This search varies the strain along [0001] under uniaxial stress for TiCrAlC (P3m1) until its volume per atom comes within 0.010 Å³ of 12.540 Å³. Each run uses SevenNet-0 in SevenNet. Runs are possible only at -3, -1.5, 0, +1.5 and +3 %.

The first run, at 0 %, gives 12.464 Å³. The current result is too low. It is known that stretching a crystal usually gives it more volume. This points to +1.5 %, which gives 12.537 Å³. The setting +1.5 % meets the target with 12.537 Å³.